I looked for the biaxial strain in the (001) plane that gives ScAlN2 (P4/nmm) a shear modulus of 159.22 GPa, allowing 1.00 GPa either way. The calculations use PBEsol in Quantum ESPRESSO. The available runs cover 0, +0.8, +1.6 and +2.4 % and nothing in between.

Starting at 0 %, I obtain 173.19 GPa. My first run used a setting at one end of the available range, and the value came out too high. That left only the settings on one side. I ran +0.8 % next, and it gave 166.75 GPa.

The linear estimate from the last two points is +1.74 %. I take +1.6 % as the nearest available setting. It gives 159.77 GPa. That is within the tolerance, so I ended the search here after three runs.

I list the runs below in the same order as I carried them out.

| strain (%) | shear modulus (GPa) |
|---|---|
| 0 | 173.19 |
| 0.8 | 166.75 |
| 1.6 | 159.77 |